The aim is to identify the biaxial strain in the (0001) plane for which LuAlGa2S6 (R3) exhibits a minimum direct gap of 1.29 eV within 0.02 eV. The calculations employ PBEsol as implemented in VASP 6.6.1. Calculations could be carried out only at 0, +1.5, +3 and +4.5 %.

The search starts at 0 % and returns 1.34 eV. A result that is too high at the outermost setting leaves only one direction open. The subsequent run therefore used +3 %, for which the value was 1.09 eV. As the target falls between the values at 0 % and +3 %, the next calculation is performed at +1.5 %, returning 1.28 eV. With this result inside the tolerance, the search is complete after three runs in total. Between the runs, a value of exactly 1.29 eV is expected near +1.25 %.